# Crystals that contain oxygen: search by density

Among 12 crystals that contain oxygen, we look for a density of 5.78 g/cm³, within 0.20 g/cm³. One candidate at a time, revPBE calculations in GPAW give the density.

The known mean atomic mass of every candidate appears in the following table.

```
candidate         structure  mean atomic mass (u)
ScAl2GaO6                R3                 26.46
LiTaO3                 C2/c                 47.18
LuAl2GaO6                R3                 39.47
AlGaO3                  R32                 28.94
ZrSiO4             I4_1/amd                 30.55
AgAuO                P4/mmm                106.95
LiNbO3                  R3c                 29.57
GeO2                 P6_222                 34.88
MgZrO3     cubic perovskite                 32.71
AlInO3                  R3c                 37.96
Hf3SiO8                Cmmm                 57.63
HfO2               I4_1/amd                 70.16
```

Earlier results for crystals that contain oxygen suggest a rule of thumb. If the mean atomic mass is higher, the density is mostly higher as well, and this steers the search.

For LuAl2GaO6, the first candidate, we get 6.22 g/cm³. Since the value is too high, we try GeO2, which has a lower mean atomic mass (34.88 u). It gives 3.34 g/cm³. The result is too low. Next comes AlInO3, whose mean atomic mass is higher at 37.96 u, and it yields 5.86 g/cm³. This crystal matches the target of 5.78 g/cm³, and the search ends.